The task is to identify which of 13 crystals of three elements has an effective electron mass of 0.301 mₑ, within 0.050 mₑ. The effective electron mass is calculated with PBE+D3(BJ) in VASP 6.6.1, one candidate at a time.

The candidates and their minimum direct gap, as known from earlier calculations, are given in the table below.

| candidate | structure | minimum direct gap (eV) |
|---|---|---|
| Sn3Se5S | P3m1 | 0.79 |
| SnPbCl6 | R3 | 2.71 |
| GaInP2 | P-4m2 | 0.95 |
| LiAuO | Fddd | 0.52 |
| BSbN2 | R3 | 2.45 |
| CaB2I8 | P-3m1 | 1.44 |
| AgSO3 | P2_1/m | 1.48 |
| TiPI | P3m1 | 0.72 |
| In2Se2S | Cm | 0.69 |
| SrSnO2 | P4mm | 1.24 |
| Mo2Te3Se | P3m1 | 0.92 |
| Li2TeO3 | C2/c | 3.57 |
| HfBrN | R-3m | 2.41 |

Since earlier results for crystals of three elements show a larger effective electron mass mostly where the minimum direct gap is larger, the candidates are chosen with this in view. Starting with TiPI, one obtains an effective electron mass of 0.778 mₑ. The value is above the target. A smaller minimum direct gap is therefore sought, and LiAuO (0.52 eV) is calculated next, giving 0.110 mₑ. A linear estimate from the two latest results gives a minimum direct gap of approximately 0.58 eV. Of the candidates not yet calculated, In2Se2S lies nearest at 0.69 eV, and it yields 0.295 mₑ. This result matches the target within the tolerance, so the crystal is the one being looked for. The search required three runs.